For Li (hcp) we search for the strain along [0001] under uniaxial stress that gives a basal-plane Drude plasma energy of 6.53 eV within 0.01 eV. Each run is a PBE calculation in SIESTA 5.4.2. Runs are possible only at -3, -1.5, 0, +1.5 and +3 %.

At 0 % the result is 6.59 eV. We are above the target and do not yet know which way to move. So the next run is at -1.5 %, which gives 6.53 eV. That is within the tolerance, so the search ends here.